**Finding the right strain along [001] under uniaxial stress for a chosen mean nearest-neighbour distance in AlInO3 (C2/m)**

The aim is to find the strain along [001] under uniaxial stress that gives AlInO3 (C2/m) a mean nearest-neighbour distance of 1.852 Å, within 0.001 Å. This is worked out with a series of calculations using MACE-MPA-0+D3(BJ) in MACE. The choice is limited to the settings that can actually be calculated, namely 0, +1.5, +3 and +4.5 %.

We start at 0 % and get 1.846 Å. The value so far is too low. Since stretching a crystal usually moves its atoms apart, the next setting to try is +1.5 %, which gives 1.852 Å. That is close enough, and the search ends.